**Which of the crystals that contain boron has the wanted formation energy**

The question is which of 9 crystals that contain boron has a formation energy of −0.466 eV/atom, within 0.030 eV/atom. We calculate the formation energy with PBEsol in VASP 6.6.1, one candidate at a time. Earlier calculations give us the volume per atom for each candidate. They are collected here:

\begin{tabular}{lr}
\hline
candidate & volume per atom (Å³) \\
\hline
KAu2BN2 (I4/mmm) & 14.98 \\
Al3B2As5 (R3m) & 19.09 \\
CeB3C3 (R3m) & 9.42 \\
LiBO2 (I-42d) & 7.17 \\
In3BSbP3 (P3m1) & 23.69 \\
B4P3N (P6\_3mc) & 10.03 \\
In2B3As5 (Imm2) & 18.45 \\
LaYB4C4 (P4/m) & 10.68 \\
FeCoPd2B2 (Fmm2) & 10.24 \\
\hline
\end{tabular}

For crystals that contain boron, the volume per atom and the formation energy have mostly risen together in earlier results: a larger volume per atom, a higher formation energy. That tells us where to look next. The first candidate is LiBO2, which gives −2.500 eV/atom. Too low. We go to a larger volume per atom and take Al3B2As5, whose volume per atom is 19.09 Å³. That gives −0.068 eV/atom. The linear estimate says a volume per atom of about 17.14 Å³. The best match left is In2B3As5, with 18.45 Å³, and it comes out at 0.150 eV/atom. The rule of thumb doesn't hold for In2B3As5: the result got further from the target, so other things matter besides the volume per atom. Since that's too high, we look for a smaller volume per atom. For LaYB4C4 the volume per atom is 10.68 Å³, and the result is −0.473 eV/atom. So this crystal is the match, and the search ends after four runs.